This section determines, by r2SCAN calculations in VASP, the pressure for which the density of TiTaVGe3 (Imm2) is 8.7 g/cm³, within 0.1 g/cm³. The setting can take only the values 0, 5, 10 and 15 GPa, and no others are available for calculation.

At 5 GPa, the first run yields 8.4 g/cm³.

At this stage the result was too low. It is known that pressure raises the density. Accordingly, the search moved to 10 GPa, where the calculated value was 8.7 g/cm³.

As this is within the tolerance of the target value, no further runs were made. The search required two runs.